At which pressure does the maximum zone-centre phonon frequency without LO shift of SrZrO3 (cubic perovskite) reach 596 cm⁻¹, to within 2 cm⁻¹? Calculations with PBEsol in VASP 6.6.1 can answer that. The calculations can only be run at a fixed set of settings: 0, 1.5, 3 and 6 GPa.

The first run, at 0 GPa, gives 570 cm⁻¹. With the first run at a limit of the range and its value too low, the remaining candidates all lie on one side. Trying 1.5 GPa next gives 583 cm⁻¹. By a linear estimate from the last two runs, the target lies near 3.0 GPa. The run at 3 GPa, the nearest setting available, gives 595 cm⁻¹. This lands close enough to the target of 596 cm⁻¹, and the search stops there.